Using r2SCAN in GPAW, we calculate the minimum direct gap of 13 crystals that contain phosphorus one by one until one reaches 1.416 eV, within 0.060 eV. The crystal structures were relaxed beforehand with PBEsol, a different method from the one used for the values here. Each candidate's mean atomic mass is known from the start and appears in the following table.

| candidate | mean atomic mass (u) |
|---|---|
| K4HgP2 (R-3m) | 59.8 |
| Al2GaP3 (Cc) | 36.1 |
| AlGa5As4P2 (R3) | 61.4 |
| CsPTeH2O3 (Cm) | 42.7 |
| Rb4HgP2 (R-3m) | 86.3 |
| Ga5InP6 (R3) | 54.1 |
| ScAlP2 (P3m1) | 33.5 |
| Al3As2P (Imm2) | 43.6 |
| Ga2Sb2As3P (Pm) | 79.8 |
| Ga2In4As3P3 (Cm) | 76.4 |
| Na4HgP2 (R-3m) | 50.6 |
| Ga2InAs2P (P3m1) | 72.5 |
| Cs4HgP2 (R-3m) | 113.5 |

Earlier data on crystals that contain phosphorus show a tendency that helps here. Those with a higher mean atomic mass mostly have a smaller minimum direct gap, and the next candidate is chosen accordingly.

The first calculation, for Ga2InAs2P, gives a minimum direct gap of 0.512 eV. That is too low, so the next candidate has a lower mean atomic mass: CsPTeH2O3, with 42.7 u. It gives 3.150 eV. The last two points, on a straight line, reach the target at a mean atomic mass near 62.3 u. The nearest candidate still untried is AlGa5As4P2 (61.4 u), which gives 1.341 eV. A linear estimate from the last two results places the target near a mean atomic mass of 60.6 u. The closest remaining candidate is K4HgP2, at 59.8 u. It gives 1.437 eV. This is close enough to 1.416 eV, so this crystal is the answer to the search.